Calculations with PBE+D3(BJ) in VASP, carried out for one candidate at a time, are used to find which of 10 crystals that contain tungsten has a formation energy of −0.4855 eV/atom within 0.0400 eV/atom. Earlier calculations give the volume per atom of each candidate, as listed in the following table.

```
candidate   structure  volume per atom (Å³)
W2TeSe3         P-6m2                 20.90
NbWTe2S2          R3m                 20.88
V2WMoS8          Pmm2                 16.83
TaWMoS6            Cm                 17.58
TaWAs2Cl2       P-6m2                 18.37
TaW2MoS8         Pmm2                 17.65
ReW2MoSeS7         Pm                 17.56
W2Mo2SeS7          Cm                 17.66
WMoTeS3         P-6m2                 18.87
WSnTe3Se         P3m1                 25.35
```

For crystals that contain tungsten, previous results show a higher formation energy in most cases where the volume per atom is larger. This relation directs the search.

WMoTeS3 is taken first and gives −0.7375 eV/atom.

A result below the target calls for a crystal with a larger volume per atom. The next candidate, NbWTe2S2 (20.88 Å³), gives −0.6167 eV/atom.

As the result falls short of the target, the next candidate has a larger volume per atom. This is W2TeSe3, at 20.90 Å³, which gives −0.4115 eV/atom.

The search ended without a match. The results so far and the rule that guided the search place the wanted crystal at a volume per atom between 20.88 Å³ and 20.90 Å³, but none of the untried candidates lies in that range. The closest result was that of W2TeSe3, at −0.4115 eV/atom.